### Looking through films with (010) faces for a given density of states near the Fermi level

I am looking for a crystal among 10 films with (010) faces whose density of states near the Fermi level is 0.72 states/eV per atom, within 0.03 states/eV per atom. Each candidate is calculated in turn with PBE in VASP 6.6.1.

Below, the candidates are listed with their mean nearest-neighbour distance, taken from earlier calculations.

```
candidate	crystal structure	film	mean nearest-neighbour distance (Å)
ZnCuS2(010)	Pmc2_1	19.5 Å	2.2790
CoPdSi2(010)	P2_1/m	4.9 Å	2.2686
NiPdTe4(010)	C2/m	4.0 Å	2.5003
TiMo4(010)	Fmmm	4.5 Å	2.5633
HfTiGe2(010)	Amm2	7.7 Å	2.6866
SrZrGaSb(010)	Amm2	8.4 Å	2.8834
RhRu3(010)	Pmmn	6.5 Å	2.6028
TaW(010)	Imma	9.1 Å	2.7307
TiPtGe2(010)	Pmc2_1	6.5 Å	2.5284
Ni2SiGe(010)	Pmc2_1	11.5 Å	2.3075
```

Earlier results for films with (010) faces show that those with a larger mean nearest-neighbour distance mostly have a higher density of states near the Fermi level. This guides the choice of the next candidate.

Ni2SiGe(010) is calculated first and gives 0.51 states/eV per atom.

That is too low, so the next candidate should have a larger mean nearest-neighbour distance: NiPdTe4(010), with 2.5003 Å. It gives 0.66 states/eV per atom.

The last two results, on a straight line, call for a mean nearest-neighbour distance near 2.5774 Å. TiMo4(010) comes closest with 2.5633 Å and gives 1.34 states/eV per atom.

A straight line through the last two results puts the target at a mean nearest-neighbour distance of about 2.5059 Å. Of those left, TiPtGe2(010) comes nearest (2.5284 Å). It gives 0.71 states/eV per atom.

This is the crystal that was looked for, so the search ends here.